This entry records a search for the pressure at which WMo3Te8 (Imm2) has a lattice parameter a of 3.447 Å, to within 0.004 Å. All runs use rev-vdW-DF2 in VASP. No settings other than 0, 1.5, 3, 4.5 and 6 GPa could be computed in this series.

The initial run at 1.5 GPa returned 3.510 Å. It is known that pressure usually shortens the lattice parameters. As the present value is too high, the search moved to 4.5 GPa, which gave 3.467 Å. The last two results, joined by a straight line, indicate roughly 5.9 GPa. At 6 GPa, the closest setting, the result was 3.448 Å. The target is thus met within the tolerance, and the search concludes.